The aim is to find, among 11 crystals that contain calcium, one whose minimum direct gap comes to 5.145 eV, within 0.200 eV. I ran PBE+D3 in SIESTA for one candidate at a time.

The mean atomic mass of each candidate was already known. I list it below.

```
candidate           mean atomic mass (u)
CaCd2As2 (P-3m1)                   82.95
CaZn2P2 (P-3m1)                    46.56
CaO (rock salt)                    28.04
BaCaMg4Sb4 (P2/m)                  76.17
BaCaBr2F2 (R3m)                    62.54
Ca3SbN (Pm-3m)                     51.20
CaCu2O2 (I4_1/amd)                 39.83
Ca3Se2S (P-6m2)                    51.71
Ca3CdF8 (Pm-3m)                    32.05
CaMgF4 (Cmcm)                      23.40
BaCaMg4As4 (P2/m)                  57.43
```

The choice of candidates follows earlier results for crystals that contain calcium: there, those whose mean atomic mass is higher mostly have a minimum direct gap that is smaller.

I calculated BaCaMg4Sb4 first. The result was 1.008 eV.

To bring the value up, I turned to a crystal with a lower mean atomic mass. That was Ca3CdF8, at 32.05 u, which gave 5.168 eV.

With this result within the tolerance, the search is over after two runs, and this is the crystal I was after.